### Which strain along [1-100] under uniaxial stress brings the transverse strain of CoIr2Si6 (P-3m1) to its target value

At what strain along [1-100] under uniaxial stress does the transverse strain of CoIr2Si6 (P-3m1) come to 0.74 %, within 0.07 %? To answer this, we ran calculations with PBE in GPAW at a sequence of settings. Only the settings -2, -1, +1 and +2 % were available for runs, and no values between them have been computed.

The search opened with a run at +2 %, which gave -0.75 %. Since a crystal that is stretched in one direction usually shrinks across it, and the value found so far was too low, the search shifted to -1 %, where the result was 0.38 %. The last two runs, joined by a straight line, point to about -2.0 %. At -2 %, the nearest setting we could use, the calculation gave 0.73 %. This lies within the tolerance, so the search ended here after three runs.